To find a crystal among 10 crystals of space group P3_121 with a band gap of 7.1 eV (within 0.2 eV), I calculated candidates one at a time using LDA in Quantum ESPRESSO. All calculations start from structures already relaxed with PBEsol. Each candidate's mean atomic mass is already available and listed here.

| candidate | mean atomic mass (u) |
|---|---|
| HgSe | 139.8 |
| BPO4 | 17.6 |
| GaAsO4 | 34.8 |
| GaPO4 | 27.4 |
| SiO2 | 20.0 |
| GeO2 | 34.9 |
| TiO2 | 26.6 |
| ZrO2 | 41.1 |
| BeF2 | 15.7 |
| BaZnO2 | 58.7 |

Going by earlier results for crystals of space group P3_121, those with a higher mean atomic mass mostly have a smaller band gap. This guides which one to try. First up is TiO2, which gives 3.4 eV. That is too low, so a crystal with a lower mean atomic mass comes next: BeF2, whose mean atomic mass is 15.7 u. It gives 8.2 eV. Drawing a straight line through the last two points, the target sits near a mean atomic mass of 18.2 u. The closest remaining candidate is BPO4 at 17.6 u, which gives 7.0 eV. Close enough: this is the crystal that was wanted.